At which thickness of a film with (10-10) faces does the electron affinity of InAs (wurtzite) reach 3.74 eV, within 0.04 eV? This is answered with RPBE calculations in GPAW. These values rest on structures relaxed earlier with PBEsol. Possible runs are restricted to the settings 3.7, 7.4, 11.2 and 14.9 Å.

Starting at 3.7 Å, the value comes out as 3.24 eV. Next run: 7.4 Å, which gives 3.72 eV. It was chosen because the first run used a setting at one end of the range and gave too low a value, so all remaining candidates lie on one side. That is close enough to the target 3.74 eV, and the search ends after two runs.